Here the question is which of 13 crystals that contain magnesium has an effective electron mass of 0.329 mₑ, within 0.020 mₑ. To answer it, I calculate the effective electron mass with TPSS in VASP 6.6.1, one crystal at a time.

From earlier calculations I already know the band gap of each candidate:

```
candidate             band gap (eV)
CaMg2Bi2 (P-3m1)               0.62
Mg3CdS4 (Cm)                   2.80
MgCdSnO3 (Pmm2)                0.79
MgCdTeS (R3m)                  0.96
MgZn3O4 (I-42m)                1.35
Mg6AsP2Br3 (R32)               0.90
MgO (wurtzite)                 3.47
K2Mg2SbP (P4mm)                1.29
Mg2GeSn2O8 (C2/m)              1.80
KYMgN2 (P-4m2)                 1.11
MgSn2TeO6 (Fm-3m)              2.11
MgSnSbP (I2_12_12_1)           0.53
BaMg2Bi2 (P-3m1)               0.66
```

Within crystals that contain magnesium, the earlier data show that a larger band gap usually means a larger effective electron mass. This guides which crystal I look at next.

I begin the search with BaMg2Bi2 and obtain an effective electron mass of 0.054 mₑ. Too low, so the next candidate should have a larger band gap. I pick Mg3CdS4, with 2.80 eV, which gives 0.245 mₑ. Since the value is too low, I choose a crystal with a larger band gap, namely MgO at 3.47 eV. Its result is 0.339 mₑ. The search ends with MgO, whose value of 0.339 mₑ meets the target of 0.329 mₑ.